Task: find the biaxial strain in the (010) plane at which TiNiPt2Si4 (Pm) has a density of 8.92 g/cm³, within 0.01 g/cm³. The runs use PBEsol in VASP. The available settings are -2, -1, 0, +1 and +2 %, and no others.

At 0 %, the first run gives 8.81 g/cm³.

At this point the value is too low. The next setting follows from a known fact: stretching a crystal usually lowers its density. So we take -1 %. This gives 8.86 g/cm³.

From the last two runs, a straight line puts the target at about -2.2 %. The nearest setting is -2 %. There we get 8.92 g/cm³.

The search ends here. At -2 %, the value is 8.92 g/cm³, within the tolerance.